Using PBEsol in VASP 6.6.1, the ionisation energy is calculated for candidates from 12 films with (11-20) faces in turn until one lies within 0.040 eV of 4.698 eV.

For each candidate, the band gap from earlier calculations is given below.

```
candidate           crystal structure   film  band gap (eV)
Cd5Te4Se(11-20)                   R3m  6.8 Å           1.46
GaInAsP(11-20)                    R3m  8.1 Å           1.16
InCuO2(11-20)                    R-3m  5.0 Å           0.39
AlP(11-20)                   wurtzite  9.7 Å           1.80
Cd2AsI(11-20)                     R3m  4.5 Å           2.12
GaSiO3(11-20)                   P-31m  9.4 Å           3.27
Al2TeC(11-20)                     R3m  7.3 Å           0.78
GaBSbN(11-20)                     R3m  3.5 Å           1.37
In5SbAs4(11-20)                   R3m  8.7 Å           0.79
Al2In3As2P3(11-20)                R3m  6.1 Å           0.54
Hg2AsI(11-20)                     R3m  6.7 Å           1.57
PbS(11-20)                     P6_3mc  8.2 Å           0.86
```

For films with (11-20) faces, earlier results link a larger band gap with a higher ionisation energy in most cases. Candidates are picked on that basis.

Starting with GaSiO3(11-20), the result is 7.419 eV. Above target. Next is Al2In3As2P3(11-20), chosen for its smaller band gap (0.54 eV), with the result 5.335 eV. Since the value is above the target, a crystal with a smaller band gap is chosen next. This is InCuO2(11-20) (0.39 eV), which gives 4.682 eV. With this result the target of 4.698 eV is met, and the search stops after three runs.